Crystals of space group I4/m screened for elastic constant C11

Which of 12 crystals of space group I4/m has an elastic constant C11 of 178.6 GPa, within 10.0 GPa? The elastic constant C11 is calculated with PET-OMat-S in UPET 0.3.1, one candidate at a time.

Earlier calculations give the volume per atom of each candidate, listed below.

| candidate | volume per atom (Å³) |
|---|---|
| Sr2VIrO6 | 12.2 |
| Ba2CuWSe6 | 26.6 |
| CrPd4 | 15.0 |
| Al2TeSe4 | 28.6 |
| Zr5CN4 | 12.3 |
| Hf5Se4 | 21.3 |
| CrNi4 | 10.8 |
| Pt4W | 15.5 |
| Co4W | 11.6 |
| Sc5As4Se | 20.7 |
| Nb5S4 | 17.5 |
| CrPt4 | 15.0 |

Earlier results for crystals of space group I4/m show that those with a larger volume per atom mostly have a lower elastic constant C11. This guides the choice of candidates.

1. The search begins with Pt4W, which gives 366.6 GPa.
2. To bring the value down, Hf5Se4 is chosen for its larger volume per atom of 21.3 Å³. It yields 134.0 GPa.
3. From a straight line through the last two points, the target lies at a volume per atom of about 20.2 Å³, so Sc5As4Se, the nearest remaining candidate at 20.7 Å³, is next and gives 174.6 GPa.

The search therefore ends: this is the crystal sought.